At what biaxial strain in the (001) plane does the minimum direct gap of WMoSe4 (Pmma) reach 1.349 eV, within 0.004 eV? We answer this with GFN1-xTB calculations in tblite. Only -0.5, 0, +0.5 and +1 % can be used as settings for the runs.

The run at +1 % comes out at 1.434 eV. Starting from an extreme setting gave a value above the target. That leaves only the settings on one side, and +0.5 % comes next, at 1.409 eV. A straight line through the last two runs reaches the target at about −0.70 %. The nearest available setting is −0.5 %, which gives 1.351 eV. This is close enough to 1.349 eV, and the search ends after three runs.